**Finding the biaxial strain in the (001) plane at which BaNi3O4 (Cmmm) reaches a target net spin moment per atom**

Calculations with PBEsol in GPAW are used to determine the biaxial strain in the (001) plane at which the net spin moment per atom of BaNi3O4 (Cmmm) equals 0.196 μB, within a tolerance of 0.005 μB. Runs are available at -4.5, -3, -1.5 and 0 % and at no other settings.

The first run, at 0 %, gives 0.211 μB. An initial value above the target, obtained at the limit of the range, left settings on only one side to try. Next was −3 %: 0.159 μB. A straight line through the last two runs reaches the target at about −0.9 %. The nearest available setting is −1.5 %, which gives 0.193 μB. With 0.193 μB at −1.5 %, the target is met.

The table below lists all runs described above, in the order in which they were carried out.

```
strain (%)  net moment per atom (μB)
0                              0.211
−3                             0.159
−1.5                           0.193
```